To settle which pressure yields a lattice parameter a of 4.5680 Å for Al7CoCu4 (Cmm2), within 0.0070 Å, a series of PBEsol calculations was run in VASP. Runs are available at 0, 4, 8 and 16 GPa and at no other settings.

A first calculation at 0 GPa yields 4.6493 Å.

It is known that pressure usually shortens the lattice parameters. Since the value found so far is too high, the search shifts accordingly to 8 GPa, where the result is 4.5695 Å. The result of 4.5695 Å at 8 GPa lies within the tolerance, so the search stops here.